**Searching films that contain antimony for a target electron affinity**

The search covers 8 films that contain antimony. The goal is an electron affinity of 3.835 eV, within 0.020 eV. One by one, candidates get a PBE calculation in GPAW.

Past calculations have worked out the band gap for each of these crystals. The table below collects them.

| candidate | crystal structure | film | band gap (eV) |
|---|---|---|---|
| GaSb(110) | zinc blende | 11.0 Å | 0.5 |
| In3Sb2As(010) | Imm2 | 6.9 Å | 0.4 |
| Ga3Sb2P(100) | I-4m2 | 4.2 Å | 0.7 |
| BiSb3Te4Se2(010) | Cm | 6.3 Å | 0.6 |
| In2Sb2Te5Se(010) | Cm | 4.3 Å | 1.7 |
| Ga2SbAs(11-20) | P3m1 | 8.4 Å | 1.1 |
| GaInSbAs(100) | Pmm2 | 10.9 Å | 0.4 |
| Li3Sb(110) | Fm-3m | 18.5 Å | 0.9 |

The choice follows a trend seen in earlier results for films that contain antimony. In these crystals, the electron affinity mostly falls as the band gap rises. A larger band gap usually means a smaller electron affinity. For In2Sb2Te5Se(010), the first candidate, the electron affinity is 3.673 eV. The result is below the target. We turn to a crystal with a smaller band gap: Ga2SbAs(11-20), at 1.1 eV. Its result is 3.838 eV. This is the crystal the search was looking for.